We asked at which pressure the volume per atom of Co2NiSi6 (P-3m1) reaches 12.828 Å³, to within 0.020 Å³, and answered this with MACE-MPA-0 calculations in MACE 0.3.16. Runs could be performed only at 0, 2, 4, 6 and 8 GPa.

The first run, at 0 GPa, gives 13.079 Å³. At this point the value is too high. It is known that pressure lowers the volume per atom. Following this, we chose 4 GPa, which gives 12.822 Å³. This is within the tolerance, so the search is complete.